# A target shear modulus among crystals that contain titanium

The goal is to find, among 10 crystals that contain titanium, a crystal with a shear modulus of 51 GPa. A deviation of 6 GPa is accepted. The shear modulus of each candidate is computed separately with PET-OMAD-S in UPET.

For each candidate, the volume per atom is already available from earlier calculations. These values are collected in the following table.

```
candidate	structure	volume per atom (Å³)
TiTaNb2C2	P3m1	13.51
HfTi2MoC4	C2/m	10.50
TiTa2Al9	C2/m	15.57
Ti2RuMoN2	Imm2	11.40
NaTiS2	R-3m	17.54
TiIr3	I4/mmm	14.11
TiTa5C6	P-3m1	10.78
TiZnCu2S4	I-42m	18.34
TiAl3	Cu3Au type	15.39
Ti2TaB6	R-3m	8.58
```

Earlier results for crystals that contain titanium show that those with a larger volume per atom mostly have a lower shear modulus. This trend guides the choice of candidates.

The search begins with Ti2TaB6, which gives a shear modulus of 236 GPa.

Too high, so we move to a larger volume per atom. The candidate is NaTiS2, at 17.54 Å³. The calculation yields 39 GPa.

The value is below the target. The next candidate needs a smaller volume per atom. TiTa2Al9 has 15.57 Å³ and gives 86 GPa.

The search ends here without a match. The results so far and the search rule place the wanted crystal at a volume per atom between 15.57 Å³ and 17.54 Å³. None of the untried candidates has a volume per atom in that range. The closest result was that of NaTiS2, at 39 GPa.